## Search over biaxial strain in the (0001) plane for a set volume per atom in SiC (wurtzite)

Target: a volume per atom of 10.248 Å³ for SiC (wurtzite), within 0.020 Å³. The setting varied is biaxial strain in the (0001) plane, and each run uses PBEsol in GPAW 26.7.0. No settings other than -0.75, 0, +0.75 and +1.5 % are available for calculation.

A first run at +0.75 % yields 10.535 Å³. So far the value is too high. It is known that stretching a crystal usually gives it more volume. Accordingly, -0.75 % is tried next and gives 10.257 Å³. This is within the tolerance, so the search ends.